# Tuning the mean nearest-neighbour distance of AlP (wurtzite) by thickness of a film with (10-10) faces

The question is at what thickness of a film with (10-10) faces the mean nearest-neighbour distance of AlP (wurtzite) reaches 2.3348 Å, to within 0.0020 Å. It is answered by calculations with PBEsol in GPAW. The set-up allows 6.7, 10, 13.4 and 16.7 Å only, so any answer has to come from one of these.

We begin at 6.7 Å, which gives 2.3076 Å. As the opening run used the end-most setting and the result was too low, the search can only go one way from here. 10 Å gave 2.3255 Å. The last step went the right way but not far enough, so the next run is at 13.4 Å, further on. It gives 2.3361 Å. That is within the tolerance of the target, so the search stops here after three runs.